SnO2 (rutile): strain along [001] under uniaxial stress required for a target volume per atom

The task is to find the strain along [001] under uniaxial stress that brings the volume per atom of SnO2 (rutile) to 12.44 Å³, within 0.01 Å³, with PBE+D3(BJ) calculations in Quantum ESPRESSO 7.5. Runs could be performed at -0.8, 0, +0.8 and +1.6 % and at no other settings.

Starting at 0 %, the result is 12.38 Å³. Since stretching a crystal usually gives it more volume and the present value is too low, +0.8 % is the natural next setting. It yields 12.41 Å³.

Drawn through the last two runs, a straight line meets the target at about +1.60 %. The next run is at +1.6 %, the nearest setting, and gives 12.44 Å³. This falls within the tolerance, which concludes the search.